In this example we had 11 crystals that contain barium and wanted to find one with a formation energy of -0.454 eV/atom, within 0.100 eV/atom. We calculated the formation energy with PBEsol in Quantum ESPRESSO, one candidate at a time.

We began by looking up the volume per atom of each candidate, which earlier calculations had already provided. These values are collected here.

```
candidate,structure,volume per atom (Å³)
Ba2In2O5,Pmm2,16.6
BaAl2C2,P-3m1,15.1
BaZrO3,I4/mcm,14.6
BaHfSO2,P4/mmm,17.8
Ba2Li2CS,P-6m2,21.2
BaLi2O2,I4_1/amd,15.6
Ba4GeTe4Se,R3m,37.3
BaPb3S4O12,Pm,15.0
Ba3ZrSn2O9,P4/mmm,14.3
BaCr2As2,I4/mmm,20.9
BaLaAg4,F-43m,23.3
```

We used a trend seen in earlier results for crystals that contain barium: those with a larger volume per atom mostly had a higher formation energy. This guided which candidate we picked.

Our first calculation was for BaLi2O2, which gave -1.986 eV/atom.

This was too low, so next we chose a crystal with a larger volume per atom: Ba2Li2CS, whose volume per atom is 21.2 Å³. It gave -0.407 eV/atom.

This was the crystal we had been looking for, so the search stopped here.